Search for a target volume per atom among crystals of four elements

The aim is to find which of 11 crystals of four elements has a volume per atom of 23.596 Å³, within 0.800 Å³. The volume per atom is calculated for one candidate at a time with PBE in Quantum ESPRESSO 7.5. The table below lists each candidate together with its mean atomic mass, which is already known.

```
candidate           mean atomic mass (u)
Lu2AlGaO6 (Cm)                      54.3
Ti2CrMo3N6 (P-31m)                  43.3
TiZnBi2O6 (Amm2)                    62.7
KSrAl7Ge (P4mm)                     38.8
Ba2TaBiSe6 (Fm-3m)                 113.8
Ba2ScTaS6 (R-3)                     69.3
AlBiTeO2 (I4mm)                     79.1
Zr4AlGaC2 (P-6m2)                   60.7
Cs2InAuBr6 (Fm-3m)                 105.7
CsKPtC2 (P3m1)                      78.2
TiPbSO2 (P4mm)                      63.8
```

Earlier results for crystals of four elements show that a higher mean atomic mass mostly goes with a larger volume per atom. This tendency guided the choice of candidates. Starting with Zr4AlGaC2, the calculated value is 17.273 Å³. To raise the result, a candidate with a higher mean atomic mass is selected: CsKPtC2 (78.2 u), giving 27.441 Å³. By a straight line through the last two points, the target corresponds to a mean atomic mass of about 71.6 u. Ba2ScTaS6, with 69.3 u, is the closest of the remaining crystals and gives 24.126 Å³. Its value lies within the tolerance, and it is thus the crystal sought.